A surface energy of 2.8 J/m², within 0.1 J/m², is the target for a search among 12 films that contain molybdenum. Each candidate is calculated in turn with PBEsol in VASP 6.6.1. The table below lists the mean nearest-neighbour distance of each candidate, taken from earlier calculations.

| candidate | crystal structure | film | mean nearest-neighbour distance (Å) |
|---|---|---|---|
| HfMoP2(010) | Imm2 | 8.6 Å | 2.46 |
| Ta2Nb2Mo2C3(001) | C2/m | 7.0 Å | 2.13 |
| VMoN2(10-10) | P-3m1 | 7.2 Å | 2.01 |
| W2Mo(010) | Fmmm | 6.7 Å | 2.66 |
| CoMo2S4(100) | C2/m | 11.0 Å | 2.25 |
| NaMoO2(11-20) | R-3m | 7.1 Å | 2.11 |
| NbMo2(010) | Fmmm | 4.5 Å | 2.58 |
| LiMoO2(11-20) | R-3m | 8.3 Å | 2.01 |
| WMoSi4(100) | C2/m | 11.7 Å | 2.55 |
| TiMo(110) | CsCl type | 8.8 Å | 2.62 |
| W2MoN3(11-20) | P-6m2 | 8.5 Å | 2.10 |
| WMo(110) | CsCl type | 6.7 Å | 2.66 |

Earlier results for films that contain molybdenum show that those with a larger mean nearest-neighbour distance mostly have a higher surface energy. For films that contain molybdenum, this is used to guide the choice. A value of 3.4 J/m² is calculated for the first candidate, WMo(110). With the result too high, CoMo2S4(100) is calculated next, as its mean nearest-neighbour distance of 2.25 Å is smaller. The value obtained is 2.6 J/m². With the result too low, HfMoP2(010) is calculated next, as its mean nearest-neighbour distance of 2.46 Å is larger. The value obtained is 2.6 J/m². A larger mean nearest-neighbour distance is sought because the last value is too low. The candidate WMoSi4(100) (2.55 Å) is taken and gives 2.7 J/m². The crystal sought is thereby found, and no further candidates are examined.